**Finding the pressure that gives ZrHfMo4 (F-43m) a target mean nearest-neighbour distance**

Here I determine, with PBE calculations in SIESTA, the pressure at which ZrHfMo4 (F-43m) has a mean nearest-neighbour distance of 2.7999 Å within 0.0030 Å. My calculations cover 0, 5, 10 and 15 GPa and nothing else.

Starting at 0 GPa, I get 2.8427 Å. Because pressure usually brings the atoms closer together and the current value is too high, the next setting to try is 10 GPa. It gives 2.7992 Å.

That is close enough to 2.7999 Å: 10 GPa gives 2.7992 Å. I needed two runs. By interpolation between the runs, the value would be exactly 2.7999 Å at about 9.84 GPa.